Which biaxial strain in the (001) plane gives NbFePb2O6 (P4/mmm) a maximum atomic spin moment of 3.221 μB, within 0.010 μB? Runs with PBE in VASP are carried out until this is settled. Only the settings -2.4, -1.2, 0, +1.2 and +2.4 % can be used in the calculations.

At -1.2 %, the calculation yields 3.391 μB.

The value is above the target, and one run alone does not indicate the direction of change. A second run at -2.4 % gives 3.225 μB. With this value the target of 3.221 μB is met within the tolerance, and the search is finished.